## Search over share of Zn replaced by Cd for a target mean nearest-neighbour distance of Mg2Zn3O5 (Imm2)

Target: a mean nearest-neighbour distance of 1.97 Å (tolerance 0.01 Å) for Mg2Zn3O5 (Imm2), to be reached by adjusting the share of Zn replaced by Cd. Method PBEsol, code Quantum ESPRESSO. The choice of setting is restricted to 0, 33.3, 66.7 and 100 %.

The search begins at 33.3 %, which gives 1.99 Å. This is above the target. One run does not show which way to go, so a second run is made at 66.7 %. It gives 2.01 Å. The direction was wrong. Going to the other side, at 0 %, gives 1.97 Å. That meets the target of 1.97 Å. Search complete.